**The volume per atom of Si2N2O (Cmc2_1) as a function of share of Si replaced by Ge: locating a target value**

The aim here is to find the share of Si replaced by Ge at which the volume per atom of Si2N2O (Cmc2_1) comes to 13.7 Å³, within 0.1 Å³. Each step is a PBEsol calculation run in SIESTA. Since calculations could be done at 0, 25, 50, 75 and 100 % only, the question must be answered among these values.

We begin at 0 % and obtain 11.8 Å³.

50 % comes next, because the first run sat at an extreme of the range and fell short. It gives 12.8 Å³.

The linear estimate from the last two runs is about 95 %. The nearest setting we can use is 100 %, giving 13.7 Å³.

That is close enough to 13.7 Å³, and the search stops after three runs.

For reference, the table below gathers all the runs, in the order in which they were made.

| share replaced (%) | volume per atom (Å³) |
|---|---|
| 0 | 11.8 |
| 50 | 12.8 |
| 100 | 13.7 |